Using the unnamed code with PBEsol, runs at several settings were made to find the biaxial strain in the (001) plane at which the mean nearest-neighbour distance of AgMo (P4/mmm) is 2.702 Å, within 0.005 Å. Only the settings -1.2, 0, +1.2 and +2.4 % were available for the runs.

The search begins at 0 %, where the result is 2.641 Å.

Physics gives a clear hint here: stretching a crystal usually moves its atoms apart. With the value too low, the next setting to try was +2.4 %, and it produced 2.703 Å. This meets the target of 2.702 Å within the tolerance, which brought the search to an end.